**Selecting from crystals that contain tantalum by maximum zone-centre phonon frequency without LO shift**

The task is to find, among 10 crystals that contain tantalum, the one with a maximum zone-centre phonon frequency without LO shift of 128.7 cm⁻¹ within 4.0 cm⁻¹. Calculations with EAM in LAMMPS treat the candidates one by one. Each candidate comes with a known mean atomic mass, given below.

```
candidate  structure  mean atomic mass (u)
TaW2Mo          P4mm                 161.1
TaW4            C2/m                 183.3
Ta2Co9Mo         R3m                  82.4
TaAl10W         P312                  52.9
TiTa            Cmmm                 114.4
TaW6            C2/m                 183.4
TaCu            R-3m                 122.2
TaNiWMo        F-43m                 129.9
TaPt       CsCl type                 188.0
Ta5W3          Im-3m                 182.0
```

Among crystals that contain tantalum, a higher mean atomic mass mostly goes with a lower maximum zone-centre phonon frequency without LO shift, according to earlier results. The search uses this to choose candidates.

The first candidate is TaAl10W. Its maximum zone-centre phonon frequency without LO shift is 284.9 cm⁻¹.

The result exceeds the target. The search moves to a higher mean atomic mass and takes TaPt (188.0 u), which gives 127.3 cm⁻¹.

The crystal therefore fits the target, which ends the search.